# Adjusting the pressure to reach a wanted volume per atom in YNi2B2C (I4/mmm)

We want the pressure at which YNi2B2C (I4/mmm) has a volume per atom of 10.00 Å³. A deviation of up to 0.04 Å³ is acceptable. The calculations use PBEsol in VASP. Only the settings 0, 5, 10 and 15 GPa are available for the calculations.

The first run is at 0 GPa. It gives 10.55 Å³. The value so far is too high. We know that pressure lowers the volume per atom. This tells us which side to search. The next setting is 5 GPa, and it gives 10.30 Å³. The linear estimate is 11.0 GPa. Of the available settings, 10 GPa is nearest. It yields 10.08 Å³. The value moved toward the target without reaching it. So we go further, to 15 GPa. The result is 9.88 Å³. The settings 10 GPa and 15 GPa are neighbours. The target 10.00 Å³ lies between their results. Neither result is within the tolerance, however. The closer of the two is 10 GPa, with 10.08 Å³. A straight line between the two results reaches the target at about 12.0 GPa.